**Finding the biaxial strain in the (100) plane that gives KLaNb2O6 (P4/mmm) a chosen density**

The task is to find the biaxial strain in the (100) plane at which KLaNb2O6 (P4/mmm) has a density of 5.588 g/cm³, within 0.008 g/cm³. The calculations use MACE-MPA-0 in MACE. Results can be obtained at -1, -0.5, 0, +0.5 and +1 % only.

The first run is at 0 % and gives 5.661 g/cm³. So far the value is too high. It is known that stretching a crystal usually lowers its density. This points to +0.5 % as the next setting. The result is 5.623 g/cm³. Joined by a straight line, the last two runs reach the target at about +0.96 %. So the next run is at +1 %, the nearest setting available. It gives 5.585 g/cm³. This is within the tolerance of the target. The search ends with three runs in total.